# Picking a crystal with a given band gap from crystals that contain oxygen

Goal: among 11 crystals that contain oxygen, find one whose band gap is 6.6 eV, allowing 0.3 eV either way. We run HSE06 in VASP for one candidate at a time. Before these calculations, all structures were relaxed with PBEsol. The mean atomic mass is already known for every candidate, as listed below.

<table>
<tr><th>candidate</th><th>structure</th><th>mean atomic mass (u)</th></tr>
<tr><td>Al2O3</td><td>C2/m</td><td>20.39</td></tr>
<tr><td>Ba2TaBiO6</td><td>R-3</td><td>76.06</td></tr>
<tr><td>Ba3ZrHf2O9</td><td>P4/mmm</td><td>66.95</td></tr>
<tr><td>CaTi2SnO6</td><td>Pmm2</td><td>35.05</td></tr>
<tr><td>RuO2</td><td>I4_1/amd</td><td>44.36</td></tr>
<tr><td>InCuTeO</td><td>Pmm2</td><td>80.49</td></tr>
<tr><td>KTi2BiO6</td><td>I-42m</td><td>43.98</td></tr>
<tr><td>Na6Se2ClO8F</td><td>Fm-3m</td><td>26.57</td></tr>
<tr><td>SiO2</td><td>P6_322</td><td>20.03</td></tr>
<tr><td>TiSnSeO2</td><td>Pmm2</td><td>55.51</td></tr>
<tr><td>WMoTeO9</td><td>P2/m</td><td>45.95</td></tr>
</table>

Earlier results for crystals that contain oxygen show that those with a higher mean atomic mass mostly have a smaller band gap. We use that to pick the next candidate. First up is InCuTeO, with a band gap of 0.0 eV. Too low, so the next candidate should have a lower mean atomic mass. We take Na6Se2ClO8F (26.57 u) and get 5.8 eV. That is too low, so we pick a crystal with a lower mean atomic mass next: Al2O3, whose mean atomic mass is 20.39 u. It gives 6.5 eV. So this crystal matches within the tolerance, and the search stops here.